The aim is to identify, among 9 crystals that contain selenium, a crystal with a maximum atomic spin moment of 1.81 μB within 0.10 μB, calculating the maximum atomic spin moment of one candidate after another with PBE+U in VASP 6.6.1. The table below lists the volume per atom for each candidate, taken from earlier calculations.

| candidate | volume per atom (Å³) |
|---|---|
| EuZrSe3 (Pnma) | 26.06 |
| CsMnSe2O8 (C2) | 18.86 |
| MnSeO4F (Pnma) | 13.93 |
| CsGdZnSe3 (Cmcm) | 31.95 |
| Ni3SeO6 (P2_1/c) | 9.93 |
| GdInSe2O (P4/nmm) | 22.17 |
| EuB2Se4 (R-3) | 26.76 |
| MnAg4SeO6 (C2/c) | 13.49 |
| GdTl9Te4Se2 (I4/m) | 34.14 |

The choice is guided by earlier results for crystals that contain selenium, in which the volume per atom and the maximum atomic spin moment mostly rise together.

The search opens with GdTl9Te4Se2, for which the result is 6.88 μB. That is too high, so a crystal with a smaller volume per atom is chosen next: MnAg4SeO6, whose volume per atom is 13.49 Å³. It gives 3.86 μB. To bring the result down, a crystal with a smaller volume per atom is needed, and Ni3SeO6, with a volume per atom of 9.93 Å³, gives 1.78 μB. The value is close enough to the target of 1.81 μB, so the search ends with this crystal.